Here we search 9 crystals of three elements for a band gap of 5.72 eV, allowing 0.10 eV. The calculations use HSE06@PBE in GPAW 26.7.0 and treat one candidate at a time. The crystal structures used here had been relaxed beforehand with PBEsol. For every candidate the mean atomic mass is known in advance, as listed below.

| candidate | mean atomic mass (u) |
|---|---|
| AlPO4 (P-42_1m) | 20.33 |
| YGaN2 (P3m1) | 46.66 |
| Al7InN8 (P3m1) | 25.98 |
| Pb3SeS2 (I4/mmm) | 127.45 |
| ZnSiN2 (R-3m) | 30.37 |
| AlInP2 (Pmc2_1) | 50.94 |
| Cd4TeS3 (P-43m) | 84.18 |
| NaLiSe2 (P-6m2) | 46.97 |
| Ga3NO3 (P6_3/m) | 38.74 |

The choice is guided by what earlier results show for crystals of three elements. Within this group, a higher mean atomic mass mostly comes with a smaller band gap.

We start the search with Pb3SeS2 and obtain 0.53 eV.

Since the value is too low, the next candidate should have a lower mean atomic mass. We take AlPO4, with 20.33 u, which gives 5.76 eV.

With this, the target of 5.72 eV is met, and the search among the crystals ends.